Target: an elastic constant C11 of 64 GPa, within 8 GPa, for one of 9 crystals that contain yttrium. Calculations are done one at a time with PBE in CP2K.

Listed here: mean nearest-neighbour distance for every candidate, taken from earlier calculations.

| candidate | mean nearest-neighbour distance (Å) |
|---|---|
| YNi2Si2 (I4/mmm) | 2.4602 |
| LiYS2 (R-3m) | 2.7364 |
| LiY3Te2S3 (P-62m) | 2.5655 |
| YZr3 (Cu3Au type) | 3.2777 |
| CaY (CsCl type) | 3.6009 |
| YCu (CsCl type) | 3.0202 |
| YScN2 (P3m1) | 2.1874 |
| YTi2NbO8 (I-4) | 1.9094 |
| LiYTe2 (R3m) | 2.8586 |

Earlier results for crystals that contain yttrium show that those with a larger mean nearest-neighbour distance mostly have a lower elastic constant C11. This guides the choice. For YScN2, taken first, the elastic constant C11 is 182 GPa. To bring the value down, LiYTe2 is chosen (mean nearest-neighbour distance 2.8586 Å, larger). Result: 28 GPa. On a linear estimate, the required mean nearest-neighbour distance is about 2.7017 Å. The nearest remaining crystal, LiYS2 with 2.7364 Å, gives 115 GPa. Search ends without a match. From the results so far and the rule guiding the search, the wanted crystal should have a mean nearest-neighbour distance between 2.7364 Å and 2.8586 Å, but none of the untried candidates falls in that range. Closest result: LiYTe2, with 28 GPa. Total: three runs.